At which biaxial strain in the (001) plane does the volume per atom of SeC2S2N2 (Pnma) come to 19.507 Å³, within 0.040 Å³? This is answered with r2SCAN+D3(BJ)-ATM in the unnamed code. The available runs are limited to 0, +1.2, +2.4 and +3.6 %.

A first run is made at +2.4 %. The result is 19.832 Å³. So far the value is too high. It is known that stretching a crystal usually gives it more volume. The search therefore moves to 0 %, which gives 19.398 Å³. The results at 0 % and +2.4 % enclose the target. The next run is at +1.2 %, which lies between them. It gives 19.602 Å³. The settings 0 % and +1.2 % are neighbours. The target of 19.507 Å³ lies between their results. Neither result is within the tolerance. The closest is +1.2 %, with 19.602 Å³. A straight line between the two results reaches the target at about +0.6 %.